## Among crystals that contain copper, one crystal with the wanted net spin moment per atom

Calculations with PBE in VASP 6.6.1 are made for one candidate after another, to find which of 14 crystals that contain copper has a net spin moment per atom of 0.916 μB within 0.040 μB. Values of density of states near the Fermi level from prior calculations are available for all candidates:

<table>
<tr><th>candidate</th><th>structure</th><th>DOS within 0.2 eV of the Fermi level (states/eV per atom)</th></tr>
<tr><td>Co2Cu</td><td>P4/mmm</td><td>1.46</td></tr>
<tr><td>CdCu2SnO4</td><td>P-3m1</td><td>0.45</td></tr>
<tr><td>CoNi2Cu</td><td>R3m</td><td>1.09</td></tr>
<tr><td>Ni2Cu</td><td>CdI2 type</td><td>1.38</td></tr>
<tr><td>Co3Cu</td><td>P-6m2</td><td>1.03</td></tr>
<tr><td>RbGaCuN2</td><td>P-4m2</td><td>0.38</td></tr>
<tr><td>Co2Cu2SbAs</td><td>P4mm</td><td>0.76</td></tr>
<tr><td>Co3Ni3Cu2</td><td>P4mm</td><td>1.21</td></tr>
<tr><td>CoCu3Ag</td><td>Imm2</td><td>0.90</td></tr>
<tr><td>MnZn2Cu</td><td>P4/mmm</td><td>0.50</td></tr>
<tr><td>LaMnCu</td><td>Imma</td><td>1.27</td></tr>
<tr><td>NiCuPt2</td><td>P-6m2</td><td>1.38</td></tr>
<tr><td>Co3CuTe4</td><td>P2/m</td><td>0.75</td></tr>
<tr><td>TiCoCuPd</td><td>P4mm</td><td>0.44</td></tr>
</table>

For crystals that contain copper, previous results indicate that the net spin moment per atom is mostly larger where the density of states near the Fermi level is higher. Candidates are chosen accordingly.

1. The calculation for Co3CuTe4, the first candidate, gives a net spin moment per atom of 0.159 μB.
2. Since the result is too low, Co2Cu is chosen next for its higher density of states near the Fermi level of 1.46 states/eV per atom. The result is 1.184 μB.
3. A linear estimate places the target at a density of states near the Fermi level of about 1.27 states/eV per atom. Among the remaining candidates, LaMnCu is nearest with 1.27 states/eV per atom, and its result is 0.917 μB.

This crystal is the one sought, and the search ends here.